Finding the biaxial strain in the (0001) plane that gives Na3Sb (P6_3/mmc) the wanted mean nearest-neighbour distance

The question is at which biaxial strain in the (0001) plane the mean nearest-neighbour distance of Na3Sb (P6_3/mmc) reaches 3.119 Å, within 0.002 Å. We answer it with PET-OMat-S calculations in UPET. We can only run the calculation at a fixed set of settings, namely -2, -1, 0, +1 and +2 %.

Starting at +1 %, the result is 3.151 Å. The value so far is too high. We know that stretching a crystal usually moves its atoms apart, so the next setting should lie on the side that corrects this. That points to 0 %, which gives 3.140 Å. Using a straight line through the two latest runs, we'd expect the target at about −1.9 %. We run the nearest setting, −2 %, and get 3.118 Å. So the result falls within the tolerance, and the search is finished after three runs.